Finding the pressure that gives GeSn2C (P-4m2) a chosen lattice parameter c

At which pressure does the lattice parameter c of GeSn2C (P-4m2) reach 5.64 Å, to within 0.01 Å? Calculations with PET-OMat-S in UPET answer this. Calculations are limited to 0, 2, 4 and 6 GPa.

The first run, at 0 GPa, gives 5.76 Å. The value so far is too high. Since pressure usually shortens the lattice parameters, the next setting is 2 GPa, on the side this points to. It gives 5.70 Å. A straight line through the two latest points meets the target at roughly 4.0 GPa. Next is 4 GPa, the nearest available, giving 5.64 Å. This is close enough, and the search ends.